## Basal-plane phonon-limited resistivity at 300 K of MoSi2 (I4/mmm) as a function of biaxial strain in the (001) plane

Goal: find the biaxial strain in the (001) plane at which the basal-plane phonon-limited resistivity at 300 K of MoSi2 (I4/mmm) reaches 16.2 μΩ cm, within 0.3 μΩ cm. Calculations with PBEsol in the unnamed code are used to answer this. Runs can be done at -2.4, -1.2, 0, +1.2 and +2.4 % only.

The search starts at -1.2 %, which gives 14.7 μΩ cm. The value lies below the target. Since one run cannot tell which direction helps, a second is made at -2.4 %, with 13.3 μΩ cm. A straight line through the last two runs reaches the target near +0.1 %. The nearest available setting is 0 %, which gives 16.3 μΩ cm. This meets the tolerance. Search finished.